Finding the strain along [110] under uniaxial stress that gives Al2CoRu (P4/mmm) the density we want

At which strain along [110] under uniaxial stress does Al2CoRu (P4/mmm) reach a density of 7.176 g/cm³, within 0.005 g/cm³? I worked this out with PBEsol calculations in VASP. For the setting itself, the options are limited to -1, 0, +1 and +2 %.

The run at 0 % came first, with 7.209 g/cm³.

With the current value too high, and given that stretching a crystal usually lowers its density, the sensible next step was +1 %. It produced 7.179 g/cm³. That was close enough, so the search ended after two runs.